On the biaxial strain in the (010) plane required for a prescribed mean nearest-neighbour distance of MgZn3O4 (Pm)

Calculations with PET-OMAD-S in UPET are used to find the biaxial strain in the (010) plane at which the mean nearest-neighbour distance of MgZn3O4 (Pm) is 1.965 Å, within 0.001 Å. Runs can be performed at -0.75, 0, +0.75 and +1.5 % and at no other settings.

The search begins at 0 %, where the value is 1.970 Å.

The current value is too high. It is known that stretching a crystal usually moves its atoms apart. The search therefore moves to -0.75 %, which yields 1.965 Å.

This value meets the target of 1.965 Å within the tolerance, and no further run is needed.